This search looks for the biaxial strain in the (001) plane that brings the in-plane stress of CaMgSi2O6 (C2/c) to -2.2 GPa, with a tolerance of 0.5 GPa, using PBEsol calculations run in VASP. The calculations are restricted to the following settings: -2, -1, +1 and +2 %.

A first calculation at +2 % gives a value of 4.0 GPa. With the value too high, the choice of the next setting follows from the fact that more stretching needs more tensile stress. Accordingly, -1 % is tried next, and it yields -2.4 GPa. This is within the tolerance of the target, so the search ends here. If the runs are interpolated, -2.2 GPa itself corresponds to roughly -0.91 %.